The aim is a volume per atom of 25.25 Å³ (tolerance 0.08 Å³) for Zr4As4C (I4/mmm), to be reached by varying the pressure. Calculations use PBEsol in GPAW. Runs can be carried out only at 0, 1.5, 3 and 6 GPa, with no intermediate settings.

A first calculation at 0 GPa returns 25.67 Å³. The value obtained so far is too high. It is known that pressure lowers the volume per atom, so the search moves to 3 GPa and obtains 24.81 Å³.

From a straight line through the last two runs, the target lies near 1.5 GPa. Running at the nearest setting, 1.5 GPa, yields 25.22 Å³. This value falls inside the tolerance, which concludes the search.